Here the transverse strain of AlBP2 (Pm) should come out at 0.19 %, within 0.02 %. The unknown is the strain along [001] under uniaxial stress. We search for it with PBE runs in GPAW 26.7.0. Runs are only possible at -1, -0.5, +0.5 and +1 %.

At -0.5 %, the starting point, the value is 0.10 %. The result so far is too low. Physics gives a guide here: a crystal that is stretched in one direction usually shrinks across it. Following it, we choose -1 % and obtain 0.20 %. That lies within the tolerance. The search is complete after two runs.